### Finding the biaxial strain in the (001) plane that gives KGdIr2Se6 (P4/mmm) a chosen volume per atom

The task is to find the biaxial strain in the (001) plane at which KGdIr2Se6 (P4/mmm) has a volume per atom of 24.48 Å³, within 0.05 Å³. Calculations with PET-OMat-S, run in UPET 0.3.1, provide the answer. The available runs cover -1.2, 0, +1.2 and +2.4 % and nothing in between.

The search opens at 0 %, where the result is 23.83 Å³. So far the result is too low, and stretching a crystal usually gives it more volume. That points the search toward +1.2 %, where the value becomes 24.14 Å³.

The last two results, joined by a straight line, suggest about +2.5 %. At +2.4 %, the nearest setting on offer, the value is 24.48 Å³. The value meets the target of 24.48 Å³ within the tolerance. The search is complete after three runs.